## Locating a specified mean nearest-neighbour distance among crystals that contain ruthenium

One candidate at a time, r2SCAN calculations in VASP give the mean nearest-neighbour distance of 15 crystals that contain ruthenium, until one reaches 2.2227 Å within 0.0300 Å. Each candidate's mean atomic mass is available in advance and appears in the table below.

```
candidate        structure  mean atomic mass (u)
CoNi2Ru2Si10           R3m                 43.95
Ru3Sb           Cu3Au type                106.24
Ca3Ru2O7            I4/mmm                 36.20
TiTaNbRu3             Amm2                104.16
BaCaRu2O6            I-42m                 47.55
TiRuCN              P6_3mc                 43.74
LaRu2As2            I4/mmm                 98.18
IrRu3O8               C2/m                 51.95
NbRuAs        half-Heusler                 89.63
Al3CoNiRu            P-3m1                 49.94
ZrRu6Si6            P6/mmm                 66.63
Ti4Ru2CN             P-3m1                 52.45
Ti2TaRuO8             Pmmm                 42.15
PdRu                  R-3m                103.75
Ru2W3Si10             C2/m                 68.97
```

In crystals that contain ruthenium, the mean nearest-neighbour distance is mostly larger when the mean atomic mass is higher, as earlier results show. The search uses this trend to pick candidates.

For BaCaRu2O6, the first candidate, the result is 2.1110 Å. Too low. The next candidate, IrRu3O8, has a higher mean atomic mass of 51.95 u and gives 1.9435 Å. Contrary to the rule of thumb, IrRu3O8 lies further from the target, which shows that mean atomic mass alone does not decide. The search goes on. To raise the result, the search moves to a higher mean atomic mass, choosing Ru2W3Si10 (68.97 u). Its result is 2.4998 Å. Linear estimate from the last two results: a mean atomic mass of about 60.49 u. Nearest candidate left: ZrRu6Si6, with 66.63 u, giving 2.4379 Å. The result is too high, so the next candidate has a lower mean atomic mass: Ti4Ru2CN, with 52.45 u. It gives 2.2399 Å. The value meets the target 2.2227 Å within the tolerance, so this crystal is the result of the search.